Which of 9 crystals of space group Cmmm has a minimum direct gap of 2.865 eV, within 0.040 eV? Calculations with r2SCAN+rVV10 in the unnamed plane-wave code are run for one candidate at a time.

The table below lists the formation energy for each candidate. These values come from earlier calculations.

| candidate | formation energy (eV/atom) |
|---|---|
| Ba4SrZr5O15 | −3.656 |
| YSc4GaN6 | −1.797 |
| CaZr2PbO6 | −3.149 |
| SrCaZr2O6 | −3.600 |
| BaCaZr2O6 | −3.581 |
| RbKAl2Br8 | −1.587 |
| RbKAl2Cl8 | −1.932 |
| La4TeSO4 | −3.375 |
| Ba4MgZr5O15 | −3.485 |

Among crystals of space group Cmmm, a higher formation energy mostly goes with a smaller value of the minimum direct gap, according to earlier results. The search uses this relation.

1. For the first candidate, Ba4SrZr5O15, the minimum direct gap is 3.905 eV.
2. Too high a value calls for a higher formation energy. The candidate CaZr2PbO6, with −3.149 eV/atom, is calculated next and gives 3.391 eV.
3. Since the result is too high, a candidate with a higher formation energy is chosen. RbKAl2Cl8 has a formation energy of −1.932 eV/atom and gives 4.439 eV.
4. The result for RbKAl2Cl8 moved away from the target, against the rule of thumb. The formation energy is therefore not all that counts. The search goes on. Since the result is too high, a candidate with a higher formation energy is chosen. RbKAl2Br8 has a formation energy of −1.587 eV/atom and gives 2.881 eV.

It meets the target of 2.865 eV within the tolerance. The search ends after four runs.